### Searching among crystals that contain strontium for a chosen formation energy

The question here is which of 12 crystals that contain strontium has a formation energy of -0.8820 eV/atom, to within 0.1000 eV/atom. I calculated the formation energy of the candidates one after another with r2SCAN, using the unnamed plane-wave code.

The following table gives the previously calculated volume per atom for each candidate.

```
candidate    structure  volume per atom (Å³)
K5Sr2Sb3        I4/mmm                 41.77
SrCaHf2O6       P4/mmm                 13.78
SrTa2O6          P-31m                 14.42
SrTa2PbO6       P4/mmm                 13.21
Ba2SrV3O9        P-3m1                 11.91
SrZrO3          I4/mcm                 13.92
BaSr2CaSb2O       I4mm                 31.35
Sr2VO4          I4/mmm                 13.06
Sr3BiP           P-6m2                 43.12
Sr4TaAlO8         C2/m                 13.66
Sr2Ca2BiSbO       I4mm                 28.25
BaSr3O8           Immm                 14.65
```

For crystals that contain strontium, previous results indicate that the formation energy is mostly higher when the volume per atom is larger. This guided my selection.

My first calculation was for Sr4TaAlO8, giving -3.2521 eV/atom. The value falls short of the target. I therefore chose a candidate with a larger volume per atom, namely K5Sr2Sb3 (41.77 Å³), and obtained -0.7910 eV/atom. With this result inside the tolerance, I identified this crystal as the one sought.